Question: at which biaxial strain in the (0001) plane does BAs (wurtzite) reach a strain normal to the plane of -0.6 %, to within 0.1 %? The answer comes from MACE-MPA-0 calculations run in MACE. Runs exist for -2.4, -1.2, +1.2 and +2.4 % and for no other settings.

The first run, at +2.4 %, gives -1.1 %. So far the result is too low. We know that a crystal that is stretched in a plane usually gets thinner across it, so the search moves to +1.2 %. That run gives -0.6 %. That counts as a match for the target, and the search ends here after two runs.